## Adjusting share of As replaced by N to reach a target mean nearest-neighbour distance for BAs (zinc blende)

PBEsol calculations in Quantum ESPRESSO 7.5 are used to find the share of As replaced by N at which BAs (zinc blende) has a mean nearest-neighbour distance of 1.573 Å, to within 0.030 Å. The available settings are 0, 25, 50, 75 and 100 %, and no runs can be made at other values.

First run at 25 %: 1.836 Å. The value is above the target, and the direction is not yet known. Second run at 0 % gives 2.070 Å. The last two points put the target near 53 % on a straight line. Run at 50 %, the nearest available, gives 1.773 Å.

Drawing a straight line through the last two results gives about 84 %. 75 % is the nearest setting and yields 1.688 Å. Not far enough yet. 100 %, further on, yields 1.562 Å. That is near enough to 1.573 Å, so the search ends after five runs.